This section finds the biaxial strain in the (110) plane giving Rb2S (antifluorite) a band gap of 1.848 eV, within 0.005 eV, using rev-vdW-DF2 calculations in Quantum ESPRESSO. All structures had been relaxed beforehand using PBEsol. The data set contains runs at -1.2, 0, +1.2 and +2.4 % and at no other settings.

Starting value: 1.868 eV at -1.2 %.

After the first run, at a boundary setting, the value exceeded the target. The search continues on the one remaining side with +1.2 %, which yields 1.810 eV.

A straight line through the last two runs reaches the target at about -0.4 %. The nearest available setting is 0 %, which gives 1.851 eV.

This is within the tolerance, and the search ends.